The question here is which biaxial strain in its plane gives ZrSeS (single layer) a band gap of 1.002 eV, within 0.010 eV. I calculated it with r2SCAN in VASP. All structures come from an earlier relaxation with PBEsol. Runs are possible at 0, +0.5, +1 and +2 % and at no other settings.

At 0 % the result is 0.932 eV. Since the starting setting was already an extreme one and the result was too low, I could only move in one direction. The next run, with +1 %, gives 1.065 eV.

By a straight line through the two latest results the target lies at about +0.53 %. At +0.5 %, the closest available, I get 0.999 eV. This meets the target of 1.002 eV within the tolerance, and I stopped after three runs.